The volume per atom of Al3Cu2Pt (Fmm2) is to be brought to 14.275 Å³, within 0.030 Å³, by adjusting the pressure. Each run is a PET-OMat-S calculation in UPET 0.3.1. Calculations are available at the following settings only: 0, 1.5, 3 and 4.5 GPa.

Starting at 0 GPa, one obtains 14.383 Å³. The last value was too high, and pressure lowers the volume per atom. Accordingly, 1.5 GPa is tried next and yields 14.214 Å³. Between the adjacent settings 0 GPa and 1.5 GPa the result passes through the target of 14.275 Å³, but neither value is within the tolerance. The best available is 1.5 GPa, at 14.214 Å³. By linear interpolation the target would be reached at about 1.0 GPa.